Calculations with r2SCAN, run in VASP, are used to locate the shear strain between [11-20] and [0001] at which the mean nearest-neighbour distance of InCuAg2 (P3m1) comes to 2.69 Å, with a tolerance of 0.01 Å. Calculations are available at 0, +2.25, +4.5 and +6.75 % and at no other settings.

At +4.5 %, the starting point, the result is 2.71 Å. This is too high. Since a single run does not show in which direction to move, a second run is made at 0 %. It gives 2.74 Å. Fitting a straight line to the last two runs gives an estimate of about +7.5 % for the target. With +6.75 % as the nearest available setting, the result is 2.69 Å. That is close enough to the target of 2.69 Å, so no further run is needed.

Gathered here, in the order of their execution, are all the runs described in this section.

| strain (%) | mean nearest-neighbour distance (Å) |
|---|---|
| 4.5 | 2.71 |
| 0 | 2.74 |
| 6.75 | 2.69 |